**Dependence of the mean nearest-neighbour distance of ZnSe (wurtzite) on share of Zn replaced by Hg**

Aim: to find the share of Zn replaced by Hg at which the mean nearest-neighbour distance of ZnSe (wurtzite) reaches 2.57 Å, within 0.01 Å. Method: HSE06 calculations in the unnamed plane-wave code. Calculations can be carried out at the following settings only: 0, 25, 50, 75 and 100 %.

The first run is made at 100 % and gives 2.67 Å.

The first run used an end setting of the range and its result was too high, so only settings on one side remain. The next is 50 %, which gives 2.52 Å.

Estimate (straight line through the last two runs): about 67 %. Next run at 75 %, nearest available. Result: 2.57 Å.

This meets the target of 2.57 Å within the tolerance, and the search stops here.